**Finding the biaxial strain in the (0001) plane that gives GeSn (R3m) a chosen volume per atom**

Calculations with GFN1-xTB in tblite are used to find the biaxial strain in the (0001) plane at which the volume per atom of GeSn (R3m) comes to 29.393 Å³, within 0.050 Å³. The available runs cover 0, +1, +2 and +3 % and nothing in between.

A first run at 0 % returns 28.727 Å³. The value so far is too low. Since stretching a crystal usually gives it more volume, the next setting to try is +2 %, which gives 29.408 Å³. With the target reached within the tolerance, no further runs are needed. In total the search took two runs. Exactly 29.393 Å³ would lie at about +1.96 %, judging by interpolation between the runs.